This section follows a search for the pressure that brings the change in volume per atom of GaIn2Sb2As (P3m1) to −10.4 %, with a tolerance of 0.4 %, based on PBE runs in the unnamed code. Runs are available at 1.5, 3, 4.5 and 6 GPa and at no other settings, which means the setting in question can only be one of these.

At 4.5 GPa, the first value obtained is −8.3 %. As the result is too high and the direction of change is not yet known, the next run is placed at 1.5 GPa, which yields −3.2 %. A straight line through the last two runs reaches the target at about 5.7 GPa, so the nearest available setting, 6 GPa, is taken next and gives −10.4 %. That is close enough to −10.4 % to fall within the tolerance, and no further runs were needed.

For reference, the runs discussed so far are listed below in chronological order.

| pressure (GPa) | change in volume (%) |
|---|---|
| 4.5 | −8.3 |
| 1.5 | −3.2 |
| 6 | −10.4 |